### The strain along [010] under uniaxial stress at which MgZnHgTe3 (Imm2) attains a prescribed density

The aim is to determine the strain along [010] under uniaxial stress at which the density of MgZnHgTe3 (Imm2) reaches 5.902 g/cm³ to within 0.004 g/cm³. The question is addressed through calculations with PBEsol in GPAW. Runs were possible at -2, -1, 0, +1 and +2 % only, and the discussion below is confined to these settings.

The search begins at 0 %, where the result is 5.862 g/cm³. At -2 %, the calculation gives 5.905 g/cm³. This setting was selected because the preceding value was too low and because stretching a crystal usually lowers its density. At -2 %, the calculation gives 5.905 g/cm³, which satisfies the target of 5.902 g/cm³. In total, two runs were required. By interpolation between the results, the setting for exactly 5.902 g/cm³ is estimated at about -1.86 %.